**Finding the share of Na replaced by Li that gives Na3Sb (P6_3/mmc) its wanted volume per atom**

Calculations with LDA in SIESTA tell us at which share of Na replaced by Li the volume per atom of Na3Sb (P6_3/mmc) equals 27.554 Å³ within 0.400 Å³. Only the settings 0, 33.3, 66.7, 83.3 and 100 % are available for a run, and the search stays within them.

Starting at 83.3 %, we find 20.022 Å³. This is too low, and a single run does not show which way to go. A second run at 33.3 % gives 24.501 Å³. Still not far enough, so the search moves further to 0 %, which gives 27.390 Å³. This lies within the tolerance, so the search stops after three runs.

The table below lists every run described above, in the order in which we make them.

```
share replaced (%)  volume per atom (Å³)
83.3                              20.022
33.3                              24.501
0                                 27.390
```